This run series determines the biaxial strain in the (001) plane at which the density of Ca2Cr2O5 (Pbam) reaches 4.082 g/cm³, within 0.010 g/cm³. Each run is an r2SCAN calculation in the unnamed plane-wave code. Runs are possible only at the following settings: -2, -1, 0, +1 and +2 %.

Run one uses 0 %. It yields 4.189 g/cm³. The value so far is too high. Since stretching a crystal usually lowers its density, the next setting is taken from the side this points to. That setting is +2 %. It gives 4.085 g/cm³. This value lies within the tolerance. The search is complete after two runs.